Picking a crystal by its density of states near the Fermi level from films that contain rhodium

One of 10 films that contain rhodium is wanted whose density of states near the Fermi level is 1.071 states/eV per atom within 0.050 states/eV per atom. The density of states near the Fermi level comes from PBE runs in VASP, one crystal per run. The mean nearest-neighbour distance of each candidate is known from earlier calculations:

| candidate | crystal structure | film | mean nearest-neighbour distance (Å) |
|---|---|---|---|
| RhRuO4(001) | P2_1/c | 10.3 Å | 1.92 |
| RhSi(010) | P2_1/c | 4.6 Å | 2.38 |
| CoRhAs(010) | Pnma | 3.8 Å | 2.42 |
| RhRu3(010) | Pmmn | 4.3 Å | 2.54 |
| Al5Co2Rh3(100) | C2/m | 18.0 Å | 2.49 |
| Rh2Ru3(111) | – | 11 Å, Rh at the surface | 2.66 |
| PtRhIr(0001) | – | 14 Å, Ir at the surface | 2.69 |
| Zr2Fe3Rh5(110) | – | 11 Å, Zr at the surface | 2.60 |
| Ag2Rh(0001) | – | 14 Å, Rh at the surface | 2.86 |
| Al4CoRh(11-20) | R-3m | 4.1 Å | 2.37 |

Guide for the choice: in earlier results for films that contain rhodium, the density of states near the Fermi level was mostly higher where the mean nearest-neighbour distance was larger.

Rh2Ru3(111) comes first and gives 1.355 states/eV per atom. The value exceeds the target, so the next candidate has a smaller mean nearest-neighbour distance. Al5Co2Rh3(100), at 2.49 Å, gives 0.400 states/eV per atom. The linear estimate is a mean nearest-neighbour distance of about 2.61 Å. Of the remaining candidates, Zr2Fe3Rh5(110) comes closest with 2.60 Å, and it gives 1.040 states/eV per atom. The crystal fits the target 1.071 states/eV per atom. The search is finished.